## Finding the biaxial strain in the (001) plane that gives Fe2CoNi (P4/mmm) a chosen Fermi velocity

At which biaxial strain in the (001) plane does the Fermi velocity of Fe2CoNi (P4/mmm) reach 2.28 ×10⁵ m/s, within 0.01 ×10⁵ m/s? Calculations with LDA in GPAW answer this. Before the calculations, all structures were relaxed with PBE. The possible settings are -2.25, -1.5, -0.75 and 0 %. Values between them were not calculated.

At -0.75 %, the first result is 2.21 ×10⁵ m/s. The result is too low. A second run at -1.5 % shows the direction. It gives 2.19 ×10⁵ m/s. The direction was wrong. A run at 0 % follows on the other side. The result is 2.28 ×10⁵ m/s. This is within the tolerance, and the search ended.